# Matching a target mean nearest-neighbour distance among crystals of space group Pnma

Among 12 crystals of space group Pnma, which one reaches a mean nearest-neighbour distance of 2.8137 Å, within 0.0400 Å? Calculations with PBE in VASP 6.6.1 go through them one at a time.

The mean atomic mass of each candidate is already known and is listed below.

| candidate | mean atomic mass (u) |
|---|---|
| MgCuP | 39.6 |
| YPt | 142.0 |
| HfWC | 124.8 |
| MnAs | 64.9 |
| MoP | 63.5 |
| TlPbBr3 | 130.3 |
| Cs3ClO | 90.0 |
| LaSi | 83.5 |
| Sc2O3 | 27.6 |
| MoGe2 | 80.4 |
| KSrVO4 | 34.5 |
| KClO4 | 23.1 |

Earlier results for crystals of space group Pnma show that those with a higher mean atomic mass mostly have a larger mean nearest-neighbour distance, which helps guide the choice.

For the first candidate, MoP, the calculated mean nearest-neighbour distance is 2.4633 Å. The result is below the target. Moving to a higher mean atomic mass, we try LaSi (83.5 u), which gives 2.8309 Å. That is a match, which ends the search after two runs.